### Screening crystals that contain indium for a required band gap

Among 8 crystals that contain indium, we want the one whose band gap lies within 0.090 eV of 2.221 eV. We calculate the band gap for one candidate at a time with SCAN, using VASP. Structural relaxation was done separately, with PBE, ahead of the calculations reported here.

Each candidate's mean atomic mass is known beforehand and appears in the table below.

| candidate | structure | mean atomic mass (u) |
|---|---|---|
| In3Sb2P | I4/mmm | 103 |
| Sc2GaInCd2O8 | C2/m | 45 |
| Ti2InC | P6_3/mmc | 56 |
| AlGaIn2O6 | R3 | 42 |
| In5Sb4P | R3m | 109 |
| Al3Ga2InN6 | Cm | 35 |
| InSe | Pnnm | 97 |
| GaInAsP | R3m | 73 |

We rely on a trend seen earlier for crystals that contain indium: where the mean atomic mass is higher, the band gap is mostly smaller. This helps decide which candidate comes next.

The calculation for In3Sb2P, our first candidate, returns 0.000 eV.

Too low. We move to a crystal with a lower mean atomic mass, namely Sc2GaInCd2O8 (45 u), which gives 2.220 eV.

That result is within the tolerance, so this crystal is the one sought.